The task is to find, among 10 crystals that contain niobium, a crystal whose density is 4.0 g/cm³ within 0.3 g/cm³. Each candidate is calculated in turn with HSE06, using VASP. For all candidates, the mean atomic mass is known in advance:

```
candidate             mean atomic mass (u)
TaNb3Ga4O16 (C2)                     41.44
NaNbO3 (P4mm)                        32.78
KNbO3 (R3m)                          36.00
NbRuP (half-Heusler)                 74.98
Li3NbO4 (I-43m)                      22.22
TaNbC2 (P-6m2)                       74.47
NbCu3Te4 (I-42m)                     99.24
TaNbIn2O8 (P2)                       52.62
Nb3Pt (Pm-3n)                       118.45
CaNbNO2 (P4mm)                       35.80
```

Guide for the search: in earlier results for crystals that contain niobium, a higher mean atomic mass mostly came with a higher density.

We start with TaNbC2 and obtain 11.3 g/cm³. The result is too high. With a lower mean atomic mass of 32.78 u, NaNbO3 is next and gives 4.4 g/cm³. Above the target: the next choice is Li3NbO4, with a lower mean atomic mass of 22.22 u, giving 4.0 g/cm³. The match is within the tolerance, so the search over crystals is complete.